## Locating a desired Fermi velocity among crystals that contain silicon

To find a crystal with a Fermi velocity of 6.8 ×10⁵ m/s (tolerance 0.2 ×10⁵ m/s) among 10 crystals that contain silicon, we calculated candidates individually with r2SCAN in the unnamed code.

For each candidate, the table below lists the mean nearest-neighbour distance from earlier calculations.

<table>
<tr><th>candidate</th><th>structure</th><th>mean nearest-neighbour distance (Å)</th></tr>
<tr><td>VSiC2</td><td>R3m</td><td>1.90</td></tr>
<tr><td>CoSi2</td><td>fluorite</td><td>2.30</td></tr>
<tr><td>WSiC2</td><td>R3m</td><td>1.93</td></tr>
<tr><td>Si3C</td><td>R3m</td><td>2.02</td></tr>
<tr><td>NbSiC2</td><td>R3m</td><td>1.96</td></tr>
<tr><td>NiSi</td><td>rock salt</td><td>2.35</td></tr>
<tr><td>NiSi2</td><td>fluorite</td><td>2.33</td></tr>
<tr><td>NiSi</td><td>P6_3/mmc</td><td>2.23</td></tr>
<tr><td>MoSiC2</td><td>R3m</td><td>1.93</td></tr>
<tr><td>TaSiC2</td><td>P-4m2</td><td>1.97</td></tr>
</table>

Guided by earlier results for crystals that contain silicon, candidates were chosen on the basis that a larger mean nearest-neighbour distance mostly goes with a higher Fermi velocity among them.

With TaSiC2 as the first candidate, the Fermi velocity is 4.2 ×10⁵ m/s. Being too low, the value calls for a larger mean nearest-neighbour distance. For CoSi2, with 2.30 Å, the result is 7.8 ×10⁵ m/s. From the last two results, a straight line meets the target at a mean nearest-neighbour distance of roughly 2.21 Å. Among those left, NiSi (P6_3/mmc) is nearest with 2.23 Å, and its result is 7.7 ×10⁵ m/s. Being too high, the value calls for a smaller mean nearest-neighbour distance. For Si3C, with 2.02 Å, the result is 6.7 ×10⁵ m/s. The search among crystals stopped here, with the sought crystal identified after four runs.